We have 11 crystals of space group Cmm2 that contain sulfur. We want one with a formation energy of −0.2661 eV/atom, give or take 0.0400 eV/atom. Each candidate is calculated separately with PBEsol in the unnamed plane-wave code.

Earlier calculations already give the volume per atom for each candidate. The table shows them.

```json
[
  {"candidate": "FeCu3Se2S2", "volume per atom (Å³)": 19.1},
  {"candidate": "TaCu3Se2S2", "volume per atom (Å³)": 20.9},
  {"candidate": "BeCd3Se2S2", "volume per atom (Å³)": 23.2},
  {"candidate": "ZnCd3Se2S2", "volume per atom (Å³)": 24.8},
  {"candidate": "MgCd3Se2S2", "volume per atom (Å³)": 25.8},
  {"candidate": "ZnCd3Te2S2", "volume per atom (Å³)": 27.6},
  {"candidate": "YScAg2S4", "volume per atom (Å³)": 19.7},
  {"candidate": "NiCu3Se2S2", "volume per atom (Å³)": 18.4},
  {"candidate": "MnCu3Se2S2", "volume per atom (Å³)": 19.8},
  {"candidate": "Cu3AsSe2S2", "volume per atom (Å³)": 19.4},
  {"candidate": "W2S3O3", "volume per atom (Å³)": 24.1}
]
```

Earlier results for crystals of space group Cmm2 that contain sulfur show a trend. Those with a larger volume per atom mostly have a lower formation energy. We use this to guide the choice.

We start with MnCu3Se2S2. The result is −0.3275 eV/atom. That is too low. So we want a crystal whose volume per atom is smaller. We take FeCu3Se2S2, with a volume per atom of 19.1 Å³. It gives −0.2594 eV/atom. This meets −0.2661 eV/atom within the tolerance. So the search has found its crystal.